The biaxial strain in the (001) plane at which the in-plane stress of Si3N4 (Fd-3m) reaches 7.6 GPa, within 1.0 GPa, is sought here by calculations with PET-OMat-S+D3(BJ) in UPET. The settings considered here are restricted to -2.4, -1.2, +1.2 and +2.4 %.

The first run, at +2.4 %, yields 13.0 GPa. It is known that more stretching needs more tensile stress. With the current value too high, the calculation was therefore repeated at +1.2 %, which yielded 7.0 GPa. This lies within the tolerance, and the search was concluded after two runs. An exact value of 7.6 GPa would correspond, by interpolation between the runs, to roughly +1.32 %.